For PbI2 (P6_3mc), we search for the number of layers that gives a band gap of 3.015 eV, within 0.010 eV, using HSE06@PBE as implemented in GPAW. All crystal structures are relaxed beforehand with r2SCAN+D3(BJ). We compute this quantity only at 1, 2, 3 and 4 layers.

The search begins at 2 layers, which yields 3.110 eV. This lies above the target, and one point cannot show how the value changes, so a second run follows at 3 layers. It gives 3.012 eV. This result lies within the tolerance, and the search ends.